Search over biaxial strain in the (111) plane for a target density of GaAl3As4 (P-43m)

Which biaxial strain in the (111) plane gives GaAl3As4 (P-43m) a density of 4.209 g/cm³ within 0.009 g/cm³? Calculations with PBEsol in VASP answer this. The accessible settings are limited to -2.25, -1.5, -0.75 and 0 %.

Starting from -0.75 % gives 4.133 g/cm³. The value so far is too low. Since stretching a crystal usually lowers its density, the next run uses -1.5 %, which gives 4.179 g/cm³. A straight line through the two latest results crosses the target at roughly -1.99 %. With -2.25 % as the nearest available setting, the run gives 4.226 g/cm³. No available setting reaches the target of 4.209 g/cm³ within the tolerance. The target lies between the results at the neighbouring settings -2.25 % and -1.5 %, but neither is close enough. The closest is -2.25 %, with 4.226 g/cm³. A straight line between the two results reaches 4.209 g/cm³ at about -1.98 %.